Target: a lattice parameter a of 3.278 Å for TaS2 (single layer), within 0.008 Å. Setting: share of Ta replaced by W. Method: PBE in GPAW 26.7.0. The available settings are limited to 0, 25, 50, 75 and 100 %.

Run one is at 25 % and comes out at 3.309 Å. Since the result is above the target and one run cannot show the way, the next run is at 75 %. It comes out at 3.238 Å. A straight line through the last two runs reaches the target at about 47 %. The nearest available setting is 50 %, which gives 3.277 Å. That falls within tolerance, which finishes the search in three runs.

Here are all the runs from above, in the order they were carried out.

```
share replaced (%)  a (Å)
25                  3.309
75                  3.238
50                  3.277
```